Using the unnamed code with PBEsol, we search for the share of Pt replaced by Al that brings the formation energy of ThPt3 (P6_3/mmc) to −1.048 eV/atom within 0.020 eV/atom. Calculations are available only at 0, 33.3, 66.7, 83.3 and 100 %.

A first calculation at 83.3 % yields −0.576 eV/atom. A second point is needed, as the value is too high and its trend unknown. At 33.3 %, it is −1.013 eV/atom. The last step did not go far enough. The next run, at 0 %, gives −1.061 eV/atom. This satisfies the tolerance, and the search is complete after three runs.